Which of 11 crystals of three elements has a maximum zone-centre phonon frequency without LO shift of 300.3 cm⁻¹, within 20.0 cm⁻¹? We calculate the maximum zone-centre phonon frequency without LO shift for one candidate at a time, with PET-OMat-S in UPET 0.3.1.

Past calculations have worked out the volume per atom for each of these crystals. The table below collects them.

```
candidate          volume per atom (Å³)
Co2Sn3Pb (Fmm2)                   19.25
Hg8SeS7 (P3m1)                    27.45
PdPtSi (Amm2)                     14.62
Si2GeO6 (C2)                      13.65
MgZn3O4 (P3m1)                    12.36
ThAl8Pd4 (I4/mmm)                 16.70
Zr3HfN4 (P-6m2)                   12.04
Zr5HfN6 (P2/m)                    12.06
TaNbAl2 (Heusler)                 16.84
NiIrW2 (Pmmm)                     14.37
Al2In5N7 (C2)                     14.30
```

Earlier results for crystals of three elements show a pattern. Those with a larger volume per atom mostly have a lower maximum zone-centre phonon frequency without LO shift. This guides the choice of the next candidate. First up is Zr3HfN4, with a maximum zone-centre phonon frequency without LO shift of 622.7 cm⁻¹. That is too high. So the next crystal should have a larger volume per atom. We pick TaNbAl2, with 16.84 Å³. It gives 290.9 cm⁻¹. That is close enough to 300.3 cm⁻¹. The search among the crystals ends here.